Adjustment of biaxial strain in the (100) plane for a prescribed volume per atom of AlIn2N3 (Cmc2_1)

The biaxial strain in the (100) plane at which the volume per atom of AlIn2N3 (Cmc2_1) comes to 13.695 Å³, within 0.020 Å³, is sought. Calculations were performed with PET-OMat-S in UPET. No settings other than -2.4, -1.6, -0.8 and 0 % were considered in the calculations.

A first run is made at 0 %. It gives 13.982 Å³. The next run used -0.8 %, which gave 13.842 Å³. This setting was chosen on the side indicated by physics, since stretching a crystal usually gives it more volume and the preceding value was too high. The last two runs, joined by a straight line, place the target at about -1.64 %. At -1.6 %, the nearest setting available, 13.707 Å³ is obtained. This value lies within the tolerance, so the search was concluded after three runs.

In the table below, the runs described above are given in chronological order.

| strain (%) | volume per atom (Å³) |
|---|---|
| 0 | 13.982 |
| -0.8 | 13.842 |
| -1.6 | 13.707 |